This section finds the biaxial strain in the (110) plane that gives Li2O (antifluorite) a density of 2.11 g/cm³. The tolerance is 0.01 g/cm³. PET-MAD-S 1.6+D3(BJ) calculations in UPET 0.3.1 are used. Calculations can be done at 0, +0.8, +1.6 and +2.4 % only.

At 0 %, the first run gives 2.14 g/cm³. The value so far is too high. Since stretching a crystal usually lowers its density, the next setting is +0.8 %. It gives 2.11 g/cm³. This lies within the tolerance. The search stops here, after two runs.